Among 15 crystals of four elements, the aim was a mean nearest-neighbour distance of 2.512 Å to within 0.030 Å. Each candidate was calculated in turn with PBE+D3(BJ) in VASP.

Below is the mean atomic mass of each candidate, which was known before the search.

| candidate | mean atomic mass (u) |
|---|---|
| Ta2PdSe3S3 (Cm) | 89 |
| Cu2SnP2Cl2 (Fmm2) | 54 |
| Ti2Pt3Se8S2 (P-3m1) | 92 |
| VTlP2Br2 (P-6m2) | 80 |
| Ag4C2N3F3 (P-62m) | 46 |
| Mo4TeSe2S5 (Pm) | 69 |
| In2BrClO2 (Pmm2) | 63 |
| Ta2Nb2Te3Se5 (P3m1) | 110 |
| WMoS2O2 (P-6m2) | 63 |
| ReSnTeO8 (P3m1) | 51 |
| ZrPtP2Br2 (Pm) | 85 |
| VSnSe3S (Cm) | 73 |
| AuBiSbCl (P3m1) | 141 |
| NaNbSb2O6 (P4mm) | 46 |
| TaWMo2Te8 (Pm) | 131 |

Earlier results for crystals of four elements showed that those with a higher mean atomic mass mostly had a larger mean nearest-neighbour distance, and this guided the choice.

1. For the first candidate, Ag4C2N3F3, the mean nearest-neighbour distance came out as 1.672 Å.
2. The result was below the target, so TaWMo2Te8 came next, at a higher mean atomic mass of 131 u. It gave 2.748 Å.
3. The linear estimate pointed to a mean atomic mass of about 112 u. Among the remaining candidates, Ta2Nb2Te3Se5 was nearest with 110 u, and it gave 2.661 Å.
4. A straight line through the last two results put the target at a mean atomic mass of about 74 u. Of those left, VSnSe3S came nearest, at 73 u, and gave 2.460 Å.
5. A linear estimate from the last two results gave a mean atomic mass of about 83 u. The closest remaining candidate was ZrPtP2Br2 (85 u), which gave 2.484 Å.

That matched the target of 2.512 Å, so the search stopped after five runs.